Among 12 crystals of space group I4/mcm, a crystal with a maximum zone-centre phonon frequency without LO shift of 714 cm⁻¹, within 30 cm⁻¹, was sought. Candidates were calculated one after another using SevenNet-l3i5 in SevenNet. Earlier calculations had already given mean nearest-neighbour distance for every candidate. These values are listed below.

```
candidate  mean nearest-neighbour distance (Å)
W5SiB2                                    2.33
CaMnF4                                    2.18
NaO3                                      1.67
In2Ni                                     2.73
Th2Tl                                     3.21
InTlSe2                                   2.86
Al5Ru                                     2.57
CaOsO3                                    2.07
Th2In                                     3.22
GePb3O5                                   2.13
RbO3                                      1.79
CaRuO3                                    2.08
```

Earlier results for crystals of space group I4/mcm showed that those with a larger mean nearest-neighbour distance mostly had a lower maximum zone-centre phonon frequency without LO shift. This guided the choice of candidates.

The first candidate was Al5Ru, with a maximum zone-centre phonon frequency without LO shift of 398 cm⁻¹. Being too low, the value called for a crystal with a smaller mean nearest-neighbour distance. CaOsO3, at 2.07 Å, was chosen and gave 720 cm⁻¹. This crystal was accepted as the one sought, which ended the search.